A target band gap among crystals that contain nitrogen

The aim is to find, among 9 crystals that contain nitrogen, one with a band gap of 1.490 eV (tolerance 0.100 eV). Each candidate is calculated in turn with PBEsol in GPAW. Structures were relaxed beforehand with LDA. Listed below is the mean atomic mass of each candidate, already known:

```
candidate	mean atomic mass (u)
Li5AlTeN2 (P4/mmm)	24.1
W2N (R-3m)	127.2
Sc2AlIn3N6 (P31m)	45.4
NbRuN2 (R-3m)	55.5
WMo3N2 (C2/m)	83.3
NaNO3 (R-3c)	17.0
Li5GaTeN2 (P4/mmm)	28.9
GaNO4 (P3_121)	24.6
HfN (rock salt)	96.2
```

Among crystals that contain nitrogen, a higher mean atomic mass has mostly gone with a smaller band gap in earlier results. The choice follows this.

The search begins with HfN, at 0.000 eV.

Below the target, hence NbRuN2 next, whose mean atomic mass of 55.5 u is lower. Result: 0.000 eV.

Since the value is too low, we pick NaNO3 with its lower mean atomic mass (17.0 u) and obtain 3.173 eV.

A linear estimate from the last two results points to a mean atomic mass near 37.4 u, so we take Sc2AlIn3N6 (45.4 u), the nearest remaining, and get 1.550 eV.

This lies close enough to the target of 1.490 eV, which makes this crystal the answer.